A crystal with a maximum atomic spin moment of 2.04 μB, within a tolerance of 0.10 μB, is sought among 16 crystals that contain chromium. Calculations are performed one crystal at a time, with PBEsol in CP2K. Earlier calculations provide the mean nearest-neighbour distance for every candidate, as shown below.

\begin{tabular}{lr}
\hline
candidate & mean nearest-neighbour distance (Å) \\
\hline
CrS (NiAs type) & 2.3940 \\
MnCrTe2 (Pmma) & 2.8017 \\
Cr3Ag2TeSe5S (P31m) & 2.4423 \\
Sr2CrO4 (I4/mmm) & 2.0869 \\
ZrCrAgSe4 (P2/m) & 2.6147 \\
Cr3Ag2TeS6 (P-62m) & 2.3644 \\
ZrCrAgTe4 (P2/m) & 2.8273 \\
VCr2Te4 (C2/m) & 2.7241 \\
NaCrS2 (P-3m1) & 2.5158 \\
Cr2SeS (P3m1) & 2.3814 \\
LiCrS2 (C2/m) & 2.4330 \\
CrCdTe2 (R3m) & 2.7281 \\
CrAgO2 (R-3m) & 2.0115 \\
Cr3Ag2TeSe6 (P-62m) & 2.5001 \\
Cr2MoO9 (Cmmm) & 1.8096 \\
Cr3Ag2TeSe4S2 (P3) & 2.4163 \\
\hline
\end{tabular}

The choice of candidates is guided by earlier results for crystals that contain chromium, in which a larger mean nearest-neighbour distance mostly goes with a larger maximum atomic spin moment.

1. Starting with VCr2Te4, a value of 3.73 μB was obtained.
2. Since the value was above the target, CrS was tried next, with a smaller mean nearest-neighbour distance of 2.3940 Å. The result was 2.83 μB.
3. A linear estimate from the last two points places the target near a mean nearest-neighbour distance of 2.1042 Å. The closest remaining candidate is Sr2CrO4, at 2.0869 Å, which yielded 2.02 μB.

This is within the tolerance of the target, so this crystal is the one sought, and the search was ended after three runs.